The question is at which pressure the minimum direct gap of AlInAsP (Pmm2) reaches 1.118 eV, within 0.008 eV. We answer it with PBEsol calculations in GPAW. Any run has to use one of 0, 0.5, 1 and 2 GPa. Settings in between are not available.

Starting from 0.5 GPa, we obtain 1.080 eV. The value falls short, but one run gives no direction. At 1 GPa we get 1.119 eV. That lands within the tolerance around the target 1.118 eV, and we stop.